## Search for the strain along [001] under uniaxial stress that gives CdO (rock salt) the wanted volume per atom

The aim is to find the strain along [001] under uniaxial stress at which CdO (rock salt) has a volume per atom of 12.50 Å³ (within 0.01 Å³), using LDA calculations carried out with SIESTA. At -4.5, -3, -1.5 and 0 %, and at no other setting, runs could be performed.

The search begins at 0 %, where the result is 12.57 Å³. It is known that stretching a crystal usually gives it more volume. With the current value too high, -3 % is chosen next and yields 12.44 Å³. A linear estimate from the last two points puts the target near -1.6 %, so the next run is at -1.5 %, the closest available setting. It yields 12.50 Å³. The search stops at -1.5 %, which gives 12.50 Å³ and so meets the target.